Problem: at which share of Sb replaced by As does the lattice parameter a of BSb (zinc blende) reach 4.97 Å, within 0.02 Å? Calculations with LDA in CP2K answer this. Results can be obtained for 0, 25, 50, 75 and 100 %, and for no other settings.

To begin, 0 % is tried, giving 5.19 Å. At the outermost setting the value was already too high. The remaining settings therefore all lie on one side, and 25 % comes next, giving 5.08 Å. A straight line through the last two runs reaches the target at about 50 %. The nearest available setting is 50 %, which gives 4.96 Å. The search therefore ends here, after three runs, with a result close enough to 4.97 Å.